We sought the number of layers at which the ionisation energy of WTe2 (P6_3/mmc) reaches 4.838 eV, within 0.005 eV, using HSE06@PBE calculations in GPAW 26.7.0. The atomic positions and cell parameters used were those obtained from a previous rev-vdW-DF2 relaxation. Runs are available at 1, 2, 3 and 4 layers and at no other settings.

The initial setting of 2 layers results in 4.784 eV. Since the first value is below the target and its dependence on the setting is not yet known, a second run at 3 layers was made. The result is 4.762 eV. The previous step increased the deviation from the target. The next setting, 1 layer, lies on the opposite side and gives 4.841 eV. This meets the target within the tolerance, and the search is therefore complete.